Calculations with PBEsol in the unnamed plane-wave code are used to find the strain along [100] under uniaxial stress at which the transverse strain of In6SbP5 (Cm) comes to −0.166 %, allowing a deviation of 0.030 %. It should be understood that results can be obtained solely at -1, -0.5, +0.5 and +1 %.

The initial run is made at −1 %. It gives 0.350 %. At this stage the result is too high. It is known that a crystal that is stretched in one direction usually shrinks across it, and the search therefore moves to −0.5 %, where the value is 0.174 %. According to a straight line through the last two points, the target lies at about +0.47 %. Of the available settings, +0.5 % is nearest. It yields −0.172 %. It agrees with the target of −0.166 % within the tolerance, which concludes the search.